Picking one of the crystals that contain oxygen by its band gap

Which of these 11 crystals that contain oxygen has a band gap of 4.777 eV, within 0.200 eV? To find out, I calculate the band gap for one candidate at a time with WC in SIESTA. Before these calculations, the structures had been relaxed with LDA. For every candidate the mean atomic mass is already available, as shown in the following table.

| candidate | structure | mean atomic mass (u) |
|---|---|---|
| MgSiO3 | C2/c | 20.1 |
| Na2SO4 | Fddd | 20.3 |
| La2TiMnO6 | Fm-3m | 47.7 |
| Li2SiGeO5 | Cc | 21.6 |
| Hf3VO8 | Pmm2 | 59.5 |
| SrLa2HfO6 | P2_1/c | 64.0 |
| MgSiO3 | R-3 | 20.1 |
| ScGa2InO6 | R3 | 39.5 |
| YTaO4 | P-4m2 | 55.6 |
| GaSbO4 | P3_121 | 42.6 |
| MgSiO3 | Pbcn | 20.1 |

What helps here is that, for crystals that contain oxygen, earlier results show a higher mean atomic mass mostly going with a smaller band gap. I picked candidates on that basis.

The first calculation, for SrLa2HfO6, gave 4.438 eV. Since the result is below the target, I moved to a lower mean atomic mass and took Hf3VO8 (59.5 u), which gave 0.000 eV. Here the rule of thumb failed: Hf3VO8 moved the result away from the target. Other things besides the mean atomic mass play a part, and the search went on. Since the result is below the target, I moved to a lower mean atomic mass and took MgSiO3 (C2/c) (20.1 u), which gave 4.797 eV. That matches the target of 4.777 eV within the tolerance, so this is the crystal I was looking for. It took three runs to find it.